# Screening crystals that contain indium for a chosen density

I searched 11 crystals that contain indium for one with a density of 4.91 g/cm³, allowing 0.06 g/cm³ either way. The density of each candidate came from a separate r2SCAN+D3(BJ) calculation in VASP. Before starting, we already had the mean atomic mass for all candidates, given in the following table.

\begin{tabular}{lrr}
\hline
candidate & structure & mean atomic mass (u) \\
\hline
InCuCl4 & C2/m & 53 \\
Ga3InS4 & Cm & 57 \\
In4TeSe2S & P3m1 & 97 \\
Ga3In3Se4S2 & Cm & 78 \\
GaIn3TeSeS2 & P3m1 & 86 \\
InBi3S6 & R3m & 93 \\
AlInSbAs & Pmm2 & 85 \\
In2TeSe & P3m1 & 109 \\
In6TeSe2S3 & Cm & 89 \\
AlGaIn2P4 & R3m & 56 \\
AlIn7S8 & Cm & 68 \\
\hline
\end{tabular}

Earlier results for crystals that contain indium show that those with a higher mean atomic mass mostly have a higher density. That gives a sensible way to choose which candidate to try.

The search begins with InBi3S6. Its density is 6.18 g/cm³. This is more than the target, which points toward a lower mean atomic mass. Ga3InS4, with 57 u, gives 4.14 g/cm³. A linear estimate from the last two runs gives a mean atomic mass of roughly 71 u. The nearest crystal still available is AlIn7S8 (68 u), with a result of 4.37 g/cm³. That is too low, so the next candidate should have a higher mean atomic mass: AlInSbAs, with a mean atomic mass of 85 u. It gives 4.96 g/cm³. This is close enough to the target of 4.91 g/cm³, so the search ends here, after four runs.